**Adjustment of strain along [11-20] under uniaxial stress toward a set uniaxial stress for MnTe (NiAs type)**

This search sought the strain along [11-20] under uniaxial stress giving MnTe (NiAs type) a uniaxial stress of -0.53 GPa, within 0.10 GPa. All runs used PBEsol with VASP 6.6.1. Runs were possible only at -2, -1, +1 and +2 %.

The first run, at +2 %, gave 1.21 GPa. The value so far was too high. Since more stretching needs more tensile stress, the next run used -1 %, which gave -0.58 GPa. The result fell inside the tolerance, so no further runs were made. The search took two runs.